## Selecting from crystals of space group R-3c by mean nearest-neighbour distance

Of 11 crystals of space group R-3c, which reaches a mean nearest-neighbour distance of 1.988 Å (tolerance 0.050 Å)? Each candidate is calculated in turn with PBE in GPAW.

Each candidate's mean atomic mass is already available:

| candidate | mean atomic mass (u) |
|---|---|
| InF3 | 43 |
| ZnCO3 | 25 |
| YGaO3 | 41 |
| FeF3 | 28 |
| NaSr3SbO6 | 46 |
| Cs4PbCl6 | 87 |
| LiBiO3 | 53 |
| Al2Se3 | 58 |
| Sc2O3 | 28 |
| Ag3BS3 | 62 |
| Cs4PbBr6 | 111 |

The choice of candidate relies on earlier results for crystals of space group R-3c, in which a higher mean atomic mass mostly came with a larger mean nearest-neighbour distance.

First run on ZnCO3: 1.465 Å. Being below the target, this result points to a crystal with a higher mean atomic mass. LiBiO3, whose mean atomic mass is 53 u, gives 1.984 Å. This crystal meets the target within tolerance, found after two runs. End of search.